This search determined the pressure at which the lattice parameter a of TaNb2P3 (I4/mmm) equalled 3.48 Å within 0.01 Å, using PBEsol in GPAW 26.7.0. At no setting other than 0, 4, 8 and 12 GPa was a run possible.

The first run, at 0 GPa, gave 3.55 Å. It was known that pressure usually shortens the lattice parameters. As the value was too high, 4 GPa was chosen next, and it gave 3.53 Å. From the last two runs, a linear estimate placed the target at roughly 14.0 GPa. The nearest setting available was 12 GPa, which gave 3.48 Å. The result lay within the tolerance around the target of 3.48 Å, so no further run was made.